# Finding the biaxial strain in the (0001) plane that sets the in-plane stress of GaInP2 (P3m1)

At which biaxial strain in the (0001) plane does the in-plane stress of GaInP2 (P3m1) reach -2.48 GPa, within 0.20 GPa? We answer this with MACE-MPA-0 calculations in MACE. The available settings are -1.6, -0.8, +0.8 and +1.6 %. No other settings can be run.

The first run, at +0.8 %, gives 1.09 GPa.

The value so far is too high. Since more stretching needs more tensile stress, the next setting is -1.6 %. It gives -2.38 GPa.

That matches -2.48 GPa within the tolerance, and the search is done.